Target: a Debye temperature of 228 K, within 6 K. Candidates: 8 crystals that contain platinum. Each is calculated in turn with PET-MAD-S 1.6 in UPET 0.3.1.

The mean atomic mass of each candidate is already known:

```
candidate  structure  mean atomic mass (u)
TlPt5Pb       P4/mmm                   198
PtSnSe4         Imma                   105
AuPt          P4/mmm                   196
NbAlPtRu        P4mm                   104
Al5Pt         I4/mcm                    55
Ti3PtS8         R-3m                    50
InPt6Sb       P4/mmm                   176
PtPb2       fluorite                   203
```

For crystals that contain platinum, earlier results indicate that the Debye temperature is mostly lower where the mean atomic mass is higher. The search uses this to decide which candidate to try.

First candidate: Al5Pt, with 433 K. That is too high. So the next candidate has a higher mean atomic mass: AuPt, with 196 u. It gives 180 K. By a straight line through the two latest results, the target lies near a mean atomic mass of 169 u. InPt6Sb is closest among the rest, at 176 u, and gives 232 K. This crystal meets the target. Done.